Here the pressure serves as the setting to be tuned. The goal is a band gap of 0.94 eV for H3C4S2NO (P-1), within 0.03 eV, as calculated with rSCAN in VASP 6.6.1. Before these calculations, all structures were relaxed with HSE06+D3. The search is restricted to 0, 2, 4 and 6 GPa, since runs are possible at these settings alone.

The first run, at 6 GPa, gives 0.77 eV. The first run was made at an extreme setting. Its result was too low. This left only the settings on one side as candidates. The next choice was 2 GPa, which gave 1.12 eV. A linear estimate puts the target at roughly 4.1 GPa. The nearest setting, 4 GPa, gives 0.92 eV. The target was 0.94 eV, and this result lies within the tolerance. The search therefore ends.

The table below lists every run described above, in the order in which it was made.

```
pressure (GPa)  band gap (eV)
6                        0.77
2                        1.12
4                        0.92
```